The aim is to find the biaxial strain in the (110) plane at which the density of Cs2RbF3 (I4/mmm) reaches 4.16 g/cm³, to within 0.01 g/cm³. Calculations with MACE-MPA-0 in MACE are used for this. No settings other than -1.2, 0, +1.2 and +2.4 % are available for calculation.

The search starts at 0 %, which gives 4.23 g/cm³.

So far the value is too high. It is known that stretching a crystal usually lowers its density. Accordingly, +1.2 % is tried next and gives 4.16 g/cm³. This is within the tolerance, so the search ends.